Which of the 10 crystals that contain tungsten has a longitudinal speed of sound of 6.44 km/s, give or take 0.10 km/s? I checked one candidate at a time with PET-OMat-S calculations in UPET 0.3.1.

I have listed the mean nearest-neighbour distance for every candidate below, as known from earlier calculations.

| candidate | structure | mean nearest-neighbour distance (Å) |
|---|---|---|
| WMoN2 | P-3m1 | 2.19 |
| Ta2NbWMo2 | Cmm2 | 2.78 |
| WMo2Si6 | C222 | 2.56 |
| CrRh10W | Cm | 2.66 |
| V3Ir4W | Imm2 | 2.53 |
| TaWSiC | Pmm2 | 2.32 |
| W2MoO9 | P4/mmm | 1.92 |
| TaNbW2C4 | P2/m | 2.20 |
| Ru2WMo | P4/mmm | 2.75 |
| Ti3W5 | R32 | 2.61 |

Among crystals that contain tungsten, a larger mean nearest-neighbour distance has mostly gone with a lower longitudinal speed of sound in earlier results. That steered which candidate I picked next.

1. The first candidate was CrRh10W, and its longitudinal speed of sound came out as 5.67 km/s.
2. With the result too low, V3Ir4W came next because of its smaller mean nearest-neighbour distance (2.53 Å). It gave 5.07 km/s.
3. For V3Ir4W the result went the opposite way from what the mean nearest-neighbour distance suggested, so the mean nearest-neighbour distance is not the only factor. Since the result was too low, I moved to a crystal with a smaller mean nearest-neighbour distance, WMoN2 (2.19 Å), and got 7.16 km/s.
4. Drawing a straight line through the last two points suggests a mean nearest-neighbour distance of roughly 2.31 Å. The closest remaining candidate is TaWSiC, at 2.32 Å, which gave 5.36 km/s.
5. The last two results, joined by a straight line, point to a mean nearest-neighbour distance of about 2.24 Å. Among those left, TaNbW2C4 is closest with 2.20 Å. Its result was 6.49 km/s.

That puts it within the tolerance, so I stopped the search with this crystal.